For Nb4As3P (C2), we searched for the biaxial strain in the (010) plane yielding a volume per atom of 16.580 Å³ within 0.030 Å³, with each run calculated at the PET-MAD-S 1.6+D3(BJ) level in UPET. Runs can be carried out only at -1.6, -0.8, 0, +0.8 and +1.6 %, with no intermediate settings.

A first calculation at 0 % gives a value of 16.857 Å³.
It is known that stretching a crystal usually gives it more volume. As the value reached so far is too high, the search moves to the side this points to, where -1.6 % gives 16.596 Å³.
The result lies close enough to 16.580 Å³ to fall within the tolerance, and no further runs are needed.